Target: a Poisson's ratio of 0.283 for PbS (rock salt), with a tolerance of 0.003. The setting to vary is the share of Pb replaced by Sr, and the calculations use PET-OMAD-S in UPET 0.3.1. The settings available for the runs are 0, 25, 75 and 100 %, and no others.

First setting: 0 %. Result: 0.295. The value from the first run, made at the extreme setting, is too high. With only one direction left, we take 75 % next. The result is 0.258.

A straight line through the last two runs reaches the target at about 24 %. The nearest available setting is 25 %, which gives 0.283. That result is close enough to the target of 0.283, and we stop after three runs.

Here is every run from the steps above, listed in the order we made them.

| share replaced (%) | Poisson's ratio |
|---|---|
| 0 | 0.295 |
| 75 | 0.258 |
| 25 | 0.283 |